Take 15 films that contain calcium. We look for an ionisation energy of 6.76 eV, with a tolerance of 0.20 eV. We calculate one crystal after another with PBEsol in Quantum ESPRESSO.

Earlier calculations already give the band gap for each candidate. The table shows them.

\begin{tabular}{lrrr}
\hline
candidate & crystal structure & film & band gap (eV) \\
\hline
SrCaF4(110) & – & 8 Å, Ca at the surface & 5.683 \\
CaPbS2(11-20) & R-3m & 4.1 Å & 2.641 \\
CaLiP(10-10) & P-62m & 6.0 Å & 0.743 \\
SrCa4S5(11-20) & R-3m & 6.1 Å & 1.450 \\
CaAlAs(11-20) & P3m1 & 4.0 Å & 0.631 \\
BaCaZr2O6(100) & Imm2 & 11.7 Å & 3.837 \\
CaLiGaAs2(11-20) & P3m1 & 8.3 Å & 0.630 \\
Ca4SbAsO(100) & I4mm & 9.1 Å & 0.345 \\
Rb2CaH4(001) & – & 15 Å, H at the surface & 3.008 \\
CaLaAlO4(100) & I4mm & 5.6 Å & 2.177 \\
CaO(001) & rock salt & 7.2 Å & 2.944 \\
Rb2CaH3Br(001) & – & 15 Å, Br at the surface & 3.387 \\
CaF2(001) & Pnma & 13.9 Å & 6.558 \\
CaCdS2O8(010) & Amm2 & 3.5 Å & 3.215 \\
CaMgSi(001) & Pnma & 8.2 Å & 0.207 \\
\hline
\end{tabular}

For films that contain calcium, a larger band gap mostly goes with a higher ionisation energy. That is what earlier results show. So it guides which candidate we pick.

First up is CaMgSi(001), which gives 2.69 eV. Below target. We go to SrCaF4(110), with its larger band gap of 5.683 eV, and get 6.90 eV. That is close enough to the target. This crystal is the one, and it took two runs to find.